Surface energy of PtRu2 (Immm) as a function of thickness of a film with (001) faces

Calculations in GPAW 26.7.0 with PBEsol are used here. They should find the thickness of a film with (001) faces at which PtRu2 (Immm) reaches a surface energy of 3.641 J/m², within 0.007 J/m². Only a limited set of settings is available. It consists of 4.1, 8.2, 12.2 and 16.3 Å.

At 8.2 Å, the first run gives 3.596 J/m². This falls short of the target. A single point cannot show the way. At 4.1 Å, the second run gives 3.391 J/m².

This step made things worse. A run on the other side, at 12.2 Å, gives 3.629 J/m². Closer, but not there. A run further on, at 16.3 Å, gives 3.646 J/m². Close enough. The target of 3.641 J/m² is reached, and the search ends after four runs.

Here are the runs, in the order in which they were carried out.

| thickness (Å) | surface energy (J/m²) |
|---|---|
| 8.2 | 3.596 |
| 4.1 | 3.391 |
| 12.2 | 3.629 |
| 16.3 | 3.646 |